We look among 14 crystals of space group Cm for one with a minimum direct gap of 4.1 eV, to within 0.1 eV. Each candidate is calculated separately with HSE06 in VASP 6.6.1. Structural relaxation was done separately, with PBE, ahead of the calculations reported here. The table below gives the known mean atomic mass of each candidate.

| candidate | mean atomic mass (u) |
|---|---|
| ZrHf2GeO8 | 54.07 |
| Ge5Te3SeS | 85.70 |
| AlGaIn2O6 | 42.23 |
| YSc2AlN4 | 32.73 |
| Sc2AlGaIn2N6 | 41.69 |
| GeSnTeSe | 99.48 |
| Al2AsP | 39.96 |
| Ga2AsP | 61.34 |
| Si6Ge5Sn | 54.20 |
| Mg2TeS | 52.07 |
| Zr4SN4O | 46.90 |
| ZrSiN2O | 32.66 |
| Mg2ZnCdO4 | 36.30 |
| In2AsP | 83.88 |

We rely on a trend seen earlier for crystals of space group Cm: where the mean atomic mass is higher, the minimum direct gap is mostly smaller. This helps decide which candidate comes next.

Starting with Mg2ZnCdO4, we obtain 2.7 eV. Too low. We move to a crystal with a lower mean atomic mass, namely ZrSiN2O (32.66 u), which gives 4.1 eV. That result is within the tolerance, so this crystal is the one sought.